**Selecting among crystals of space group P2_1/m by their band gap**

The question here is which of 9 crystals of space group P2_1/m has a band gap of 3.222 eV to within 0.080 eV. We calculate the band gap candidate by candidate with HSE06, using VASP 6.6.1. Structural relaxation was carried out separately, with r2SCAN+D3(BJ), ahead of these calculations.

The mean atomic mass of each candidate is already available, as the following table shows.

| candidate | mean atomic mass (u) |
|---|---|
| ScSbTe2Se | 100.2 |
| MoTe2 | 117.0 |
| ZrTe3 | 118.5 |
| P4S5 | 31.6 |
| ZrS3 | 46.9 |
| WMoSe3S | 91.5 |
| ZrSe3 | 82.0 |
| Sb4Se3S3 | 82.0 |
| MoS2 | 53.4 |

In earlier results for crystals of space group P2_1/m, candidates with a higher mean atomic mass mostly had a smaller band gap, so we let the mean atomic mass steer the search. First in line is WMoSe3S. Its band gap is 1.422 eV. To bring the result up, we pick a crystal with a lower mean atomic mass, namely P4S5 (31.6 u), and obtain 3.251 eV. This meets the target of 3.222 eV within the tolerance, so the search ends with this crystal.